The thickness of a film with (010) faces is sought at which WSiGe (Cmmm) has a density of states near the Fermi level of 0.95 states/eV per atom, to within 0.03 states/eV per atom. The density of states near the Fermi level is calculated with r2SCAN using VASP. All structures were relaxed with PBE before these calculations. Runs can be performed at 4, 8.1, 12.1 and 16.2 Å, and at no other setting.

The first run, at 16.2 Å, gives 0.32 states/eV per atom.

The first run used the extreme setting at one end of the available range, and its value was already too low. Only settings on one side of it could therefore raise the value, and the next run used 8.1 Å, which gave 0.41 states/eV per atom.

The last step went in the right direction but not far enough. The next run, further on at 4 Å, gives 0.95 states/eV per atom.

This meets the target within the tolerance. In total, three runs were needed.

The following table summarizes every run described in the text, in the sequence in which it was performed.

```
thickness (Å)	DOS within 0.2 eV of the Fermi level (states/eV per atom)
16.2	0.32
8.1	0.41
4	0.95
```